For ZnNiCu2 (P4/mmm), the aim is to locate the strain along [001] under uniaxial stress at which the volume per atom equals 11.53 Å³ within 0.01 Å³. The runs below were done with PBEsol in VASP. Calculations for this entry are available only at -3, -1.5, 0, +1.5 and +3 %.

Starting at 0 %, the calculation gives 11.44 Å³. The value so far is too low, and since stretching a crystal usually gives it more volume, the next setting to try is +1.5 %, which gives 11.48 Å³. A straight line through the last two runs reaches the target at about +3.4 %. The nearest available setting is +3 %, which gives 11.53 Å³. This meets the target: at +3 % the value is 11.53 Å³, found after three runs.